We look for the thickness of a film with (110) faces at which InAgSe2 (I-42d) has a minimum direct gap of 1.802 eV, within 0.030 eV. The runs use HSEsol in the unnamed plane-wave code. Before these calculations, the structures were relaxed with r2SCAN. The calculations are restricted to the settings 6.6, 8.8, 10.9 and 13.1 Å.

The search begins at 6.6 Å, where the value is 2.248 eV. The first run, made at the end of the available range, gave too high a value. This leaves the settings on one side only. Of these, 10.9 Å is next, and it yields 1.804 eV. The deviation from the target 1.802 eV is within the tolerance. The search ends here.